# Finding the pressure that sets the mean nearest-neighbour distance of NbSnS2 (P6_3/mmc)

The target is a mean nearest-neighbour distance of 2.5230 Å for NbSnS2 (P6_3/mmc), with a tolerance of 0.0020 Å. The pressure is varied, and each setting is calculated with r2SCAN in VASP. Only the values 0, 1.5, 3, 4.5 and 6 GPa can be sampled in the calculations.

The search begins at 0 GPa, which gives 2.5566 Å.

The value so far is too high. We know that pressure usually brings the atoms closer together. The next run therefore used 1.5 GPa. It gave 2.5444 Å.

From a straight line through the last two points, the target lies at about 4.1 GPa. The run at 4.5 GPa gives 2.5227 Å.

This meets the target of 2.5230 Å within the tolerance. The search ends.